One at a time, 10 films with (0001) faces are calculated with PBE in VASP until one has a surface energy of 0.68 J/m², within 0.07 J/m².

Each candidate has a known mean nearest-neighbour distance from earlier calculations. They are as follows.

\begin{tabular}{lrrr}
\hline
candidate & crystal structure & film & mean nearest-neighbour distance (Å) \\
\hline
MgSiO3(0001) & R-3 & 13.7 Å & 1.825 \\
Tc(0001) & hcp & 8.8 Å & 2.587 \\
LiMg2(0001) & P6\_3/mmc & 7.6 Å & 3.103 \\
Ag(0001) & P6\_3/mmc & 11.9 Å & 2.919 \\
MgSnO3(0001) & R-3 & 4.8 Å & 1.952 \\
Ir2Ru(0001) & CdI2 type & 13.4 Å & 2.669 \\
EuCd2As2(0001) & P-3m1 & 21.8 Å & 2.806 \\
Ti(0001) & hcp & 13.9 Å & 2.779 \\
Na3P(0001) & P6\_3/mmc & 13.2 Å & 2.898 \\
Na3Sb(0001) & P6\_3/mmc & 9.5 Å & 3.113 \\
\hline
\end{tabular}

Earlier results suggest a rule for films with (0001) faces. Those with a larger mean nearest-neighbour distance mostly show a lower surface energy, and the next candidate is picked accordingly.

For Ti(0001), the first candidate, the surface energy is 1.97 J/m². Since the value is too high, LiMg2(0001) is chosen for its larger mean nearest-neighbour distance of 3.103 Å. Its result is 0.67 J/m². The crystal matches the target of 0.68 J/m², so no further crystals need checking.